# Ba2HfSe2S2 (I4/mmm): which biaxial strain in the (001) plane gave the mean nearest-neighbour distance we were after

We wanted to find the biaxial strain in the (001) plane at which Ba2HfSe2S2 (I4/mmm) had a mean nearest-neighbour distance of 2.730 Å, give or take 0.001 Å. For that we ran PBEsol in VASP. Only the settings -1.2, 0, +1.2 and +2.4 % are admissible for the calculations.

We opened with a run at 0 %. It returned 2.723 Å.

Since stretching a crystal usually moves its atoms apart, and our value was too low, we went to +1.2 % next. It came out at 2.729 Å.

That fell inside the tolerance, and we were done after two runs.